The isotopically pure lattice thermal conductivity at 300 K of GaAlN2 (R3m) as a function of pressure: work so far

Using PBEsol in VASP, we search for the pressure that brings the isotopically pure lattice thermal conductivity at 300 K of GaAlN2 (R3m) to 178.6 W/(m K), accepting any result within 1.0 W/(m K). The setup allows runs at 0, 1.5, 3 and 4.5 GPa only, and nothing in between.

The search begins at 0 GPa, with a result of 155.1 W/(m K). The first run already used the setting at the end of the range, and its value came out too low. Only settings on one side remain, so the next run used 1.5 GPa, which gave 163.1 W/(m K). A linear estimate from the two most recent runs gives about 4.4 GPa. The nearest available setting is 4.5 GPa, which yields 178.4 W/(m K). The value is within the tolerance, and we stopped the search at this point, after three runs in total.